Which of 16 crystals of space group Pmmn has a formation energy of −2.06 eV/atom, within 0.10 eV/atom? To answer this, the formation energy was calculated one candidate at a time using r2SCAN in VASP 6.6.1. Earlier calculations provide the mean nearest-neighbour distance of all the candidates, and these values are collected in the following table.

```json
[
  {"candidate": "RbNaO2", "mean nearest-neighbour distance (Å)": 2.063},
  {"candidate": "Au3Bi", "mean nearest-neighbour distance (Å)": 2.888},
  {"candidate": "Zr2CN", "mean nearest-neighbour distance (Å)": 2.307},
  {"candidate": "MgCdO2", "mean nearest-neighbour distance (Å)": 2.143},
  {"candidate": "Cu3Ag", "mean nearest-neighbour distance (Å)": 2.559},
  {"candidate": "Cs3CuGe4", "mean nearest-neighbour distance (Å)": 2.921},
  {"candidate": "Ag3Sn", "mean nearest-neighbour distance (Å)": 2.954},
  {"candidate": "ScTaAlAs", "mean nearest-neighbour distance (Å)": 2.629},
  {"candidate": "ZrTiO4", "mean nearest-neighbour distance (Å)": 1.986},
  {"candidate": "Zn2SeS", "mean nearest-neighbour distance (Å)": 2.542},
  {"candidate": "TiSiGe2O8", "mean nearest-neighbour distance (Å)": 1.833},
  {"candidate": "Al4CuIr", "mean nearest-neighbour distance (Å)": 2.506},
  {"candidate": "NaV2O5", "mean nearest-neighbour distance (Å)": 1.819},
  {"candidate": "AgAu3", "mean nearest-neighbour distance (Å)": 2.891},
  {"candidate": "Li6BiSb", "mean nearest-neighbour distance (Å)": 2.835},
  {"candidate": "SiGeSn2O8", "mean nearest-neighbour distance (Å)": 1.862}
]
```

Earlier results for crystals of space group Pmmn show that those with a larger mean nearest-neighbour distance mostly also have a higher formation energy, and this trend was used to guide the choice of candidates. Starting with ZrTiO4, the formation energy comes out as −3.46 eV/atom. As this is too low, a crystal with a larger mean nearest-neighbour distance was needed, so Al4CuIr (mean nearest-neighbour distance of 2.506 Å) came next and gave −0.50 eV/atom. A straight line through the last two results puts the target at a mean nearest-neighbour distance of about 2.232 Å. Of the remaining candidates, Zr2CN comes closest with 2.307 Å, and it gives −1.39 eV/atom. According to a straight line through the last two results, a mean nearest-neighbour distance of about 2.157 Å should meet the target. The closest of the remaining crystals is MgCdO2, with 2.143 Å, which gives −2.08 eV/atom. Since this result lies within the tolerance, this crystal is the one being looked for, and the search was complete after four runs.